At what thickness of a film with (11-20) faces does the mean nearest-neighbour distance of MgZnO2 (R3m) reach 1.936 Å, to within 0.002 Å? This is answered with a series of PBE calculations in GPAW 26.7.0. The workflow supports runs at the following settings only: 4.9, 6.5, 8.2 and 9.8 Å.

Starting at 9.8 Å gives a value of 1.945 Å. The first run used a setting at the end of the available range, and its result was too high. Only settings on one side therefore remain, and the next to try is 6.5 Å, which gives 1.922 Å.

The target is enclosed by the results at 6.5 Å and 9.8 Å. An intermediate setting, 8.2 Å, returns 1.937 Å. This lies within the tolerance, so the search ends.